Density of AlGaIn2Se6 (R3) as a function of strain along [0001] under uniaxial stress

At which strain along [0001] under uniaxial stress does AlGaIn2Se6 (R3) reach a density of 5.48 g/cm³, within 0.01 g/cm³? Runs with PBE in the unnamed code answer this. Only 0, +1, +2 and +3 % are open for calculation.

Run 1: 0 %, result 5.51 g/cm³.

Current result: too high. Because stretching a crystal usually lowers its density, +1 % is the setting to try next. The run gives 5.48 g/cm³. That meets the target of 5.48 g/cm³ within tolerance. Search closed after two runs.